# Matching a required effective hole mass among crystals of space group R3m that contain oxygen

Calculations with WC in SIESTA, made for one candidate at a time, are to find which of 8 crystals of space group R3m that contain oxygen has an effective hole mass of 0.435 mₑ, within 0.100 mₑ.

Previous calculations provide the minimum direct gap for all candidates.

```
candidate  minimum direct gap (eV)
Mg2ZnGeO4                     2.14
ZrTiPb2O6                     2.62
WSiSn2O8                      1.87
RbClO3                        4.61
NaSbSeO                       1.78
CuSbSeO                       1.13
CsClO3                        4.73
HfPbO2F2                      3.50
```

Since earlier results for crystals of space group R3m that contain oxygen mostly pair a larger minimum direct gap with a larger effective hole mass, the candidates are chosen accordingly.

The first candidate is ZrTiPb2O6, whose effective hole mass comes out as 0.543 mₑ. The value exceeds the target, so the search moves to a smaller minimum direct gap, taking Mg2ZnGeO4 (2.14 eV). Its result is 2.362 mₑ. The rule of thumb fails for Mg2ZnGeO4, whose result lies further from the target. Other things besides the minimum direct gap matter, and the search continues. To bring the value down, a crystal with a smaller minimum direct gap is needed. NaSbSeO, with 1.78 eV, gives 1.146 mₑ. To bring the value down, a crystal with a smaller minimum direct gap is needed. CuSbSeO, with 1.13 eV, gives 0.483 mₑ. The value matches 0.435 mₑ within the tolerance, so this is the crystal sought.